## Control of the pressure to set the maximum zone-centre phonon frequency without LO shift of SnP3 (R-3m)

Objective: the pressure at which SnP3 (R-3m) has a maximum zone-centre phonon frequency without LO shift of 398.21 cm⁻¹, to within 0.50 cm⁻¹. Method: PET-MAD-S 1.6 as implemented in UPET. Calculations are available only at the following settings: 0, 2, 4 and 8 GPa.

The first run, at 0 GPa, gives 387.79 cm⁻¹.

With the first result, obtained at the end of the range, lying below the target, the remaining candidates all lie on one side. 4 GPa follows and yields 394.06 cm⁻¹.

A straight line through the last two runs reaches the target at about 6.6 GPa. The nearest available setting, 8 GPa, gives 398.45 cm⁻¹.

This meets the target of 398.21 cm⁻¹ within tolerance, and the search stops.